At which strain along [001] under uniaxial stress does the uniaxial stress of VRuO4 (Cmmm) reach −2.75 GPa, within 0.60 GPa? This is answered here by calculations with PBE in VASP 6.6.1. For reference, the available settings are -2.4, -1.2, +1.2 and +2.4 %, and no others.

The first run, at +1.2 %, gives 2.63 GPa.

A value that is too high calls for a change of setting, and more stretching needs more tensile stress. The next choice is −1.2 %, with a result of −3.04 GPa. This falls within the tolerance, so the search is complete.